At which strain along [010] under uniaxial stress does the minimum direct gap of MgZnSi2N4 (Pc) come to 3.84 eV, within 0.01 eV? We answer this with PBEsol calculations in GPAW 26.7.0. Only the following settings can be computed: -1.2, 0, +1.2 and +2.4 %.

The search begins at 0 %. This gives 4.01 eV. Too high. A single run cannot show the direction. The next run is at +2.4 %. It yields 3.84 eV. This is close enough. The search is complete after two runs.